We look for the pressure that gives Al3Pt2 (P-3m1) a lattice parameter c of 5.107 Å, to within 0.010 Å, using PBE in VASP. The only settings we can calculate are 0, 5, 10 and 20 GPa.

We begin with 0 GPa, which yields 5.233 Å. The value so far is too high. Since pressure usually shortens the lattice parameters, the next run moves to 10 GPa, which gives 5.144 Å. The last step goes the right way but not far enough. We move on to 20 GPa and get 5.074 Å. Between the neighbouring settings 10 GPa and 20 GPa, the result passes 5.107 Å, but neither run lands within the tolerance. The closest setting is 20 GPa with 5.074 Å. A linear estimate places the target at roughly 15.3 GPa.